The question addressed here is at which biaxial strain in the (001) plane the band gap of TaVO5 (Pmc2_1) reaches 2.92 eV, within 0.02 eV. It is answered by HSE06 calculations in VASP. Prior to these calculations, all structures were relaxed with PBEsol. The available runs are restricted to 0, +1.5, +3 and +4.5 %, and no intermediate settings can be computed.

The first run, at +1.5 %, gives 2.88 eV.

As the result is too low and its dependence on the setting is not yet known, a second run follows at +3 %, which yields 2.75 eV.

The last step was in the wrong direction. A run on the other side, at 0 %, yields 3.00 eV.

The available settings do not include one that reaches 2.92 eV within the tolerance. The results for the neighbouring settings 0 % and +1.5 % lie on either side of it, with +1.5 % the closer at 2.88 eV. Linear interpolation between these results gives about +1.0 %.

The table below lists every run from the preceding description, ordered by time of execution.

| strain (%) | band gap (eV) |
|---|---|
| 1.5 | 2.88 |
| 3 | 2.75 |
| 0 | 3.00 |